Target: a mean nearest-neighbour distance of 2.5391 Å for Nb3AsP2 (Cm), within 0.0010 Å. Setting to vary: biaxial strain in the (010) plane. Each value is calculated with PBEsol in Quantum ESPRESSO. The setting is limited to a fixed set. It can take -1, 0, +1 and +2 %, and nothing in between.

The first run is at 0 %. It gives 2.5286 Å. The value so far is too low. Since stretching a crystal usually moves its atoms apart, the next setting is +1 %. It gives 2.5387 Å. This is within the tolerance. The search ends after two runs.